For Ti5C2N3 (I4/mmm), we look for the strain along [001] under uniaxial stress that brings the volume per atom to 9.91 Å³, allowing a tolerance of 0.02 Å³. Each run is a PBE calculation in VASP. Only the following settings can be computed: -3, -1.5, 0, +1.5 and +3 %.

We start with +3 % and obtain 10.00 Å³. We know that stretching a crystal usually gives it more volume. With the current value too high, this points to 0 % as the next setting, and the run there gives 9.81 Å³. A straight line through the last two runs reaches the target at about +1.6 %. The nearest setting available is +1.5 %, which gives 9.91 Å³. This is within the tolerance, so the search ends here.

All runs described above are summarised in the next table, in the order in which they were made.

| strain (%) | volume per atom (Å³) |
|---|---|
| 3 | 10.00 |
| 0 | 9.81 |
| 1.5 | 9.91 |